## A search among sheets that contain oxygen for a given ionisation energy

An ionisation energy of 4.94 eV, within 0.20 eV, is sought among 12 sheets that contain oxygen, calculating the candidates one by one with r2SCAN+rVV10 in the unnamed code.

The following table gives, for each candidate, the mean nearest-neighbour distance obtained in earlier calculations.

| candidate | form | mean nearest-neighbour distance (Å) |
|---|---|---|
| MgMn2O8 | 2 layers | 1.6276 |
| CrClO | single layer | 2.0886 |
| NiO2 | single layer | 1.8547 |
| WMoO6 | 2 layers | 1.7672 |
| CoMoTeO6 | 2 layers | 1.8476 |
| TiGeO3 | single layer | 1.9128 |
| Tl2O | 2 layers | 2.5229 |
| V2O5 | 2 layers | 1.6842 |
| SnO | 4 layers | 2.1131 |
| HgSO4 | 2 layers | 1.5959 |
| PdN2O6 | single layer | 1.3285 |
| MgTiO3 | single layer | 1.9082 |

Earlier results for sheets that contain oxygen show that those with a larger mean nearest-neighbour distance mostly have a lower ionisation energy. The choice of candidate follows this rule.

For SnO, the first candidate, the ionisation energy comes out as 5.29 eV.

Since the result lies above the target, the next candidate should have a larger mean nearest-neighbour distance. The choice is Tl2O (2.5229 Å), giving 4.98 eV.

This crystal is therefore the one sought, found after two runs.